Goal: among 11 crystals that contain iron, one with a mean nearest-neighbour distance of 2.652 Å, within 0.030 Å. I run PBE+D3(BJ) in VASP on the candidates one after the other. Known beforehand for all candidates: the mean atomic mass, as follows.

| candidate | structure | mean atomic mass (u) |
|---|---|---|
| Fe2TeSe | P4/nmm | 79.6 |
| Fe3Se2S | P3m1 | 59.6 |
| NbFeS4 | P3m1 | 46.2 |
| FeCoO4 | P2/m | 29.8 |
| Fe4Te3S | Amm2 | 79.8 |
| TaFeP2Br2 | P-6m2 | 76.4 |
| NbFeAs2Cl2 | P-6m2 | 61.6 |
| VFeTe2S2 | Cm | 71.0 |
| TaFeP2I2 | P-6m2 | 92.1 |
| Mn2FeO6 | Cmce | 29.1 |
| NbFeTe3 | P2_1/m | 106.3 |

Earlier results for crystals that contain iron show that those with a higher mean atomic mass mostly have a larger mean nearest-neighbour distance. I use this to choose the next candidate.

First run: VFeTe2S2, with a mean nearest-neighbour distance of 2.390 Å. That falls short, so I went to a higher mean atomic mass with TaFeP2I2 (92.1 u): 2.545 Å. That is too low, so next is a crystal with a higher mean atomic mass: NbFeTe3, at 106.3 u. It gives 2.649 Å. NbFeTe3 comes out at 2.649 Å, which meets the target of 2.652 Å.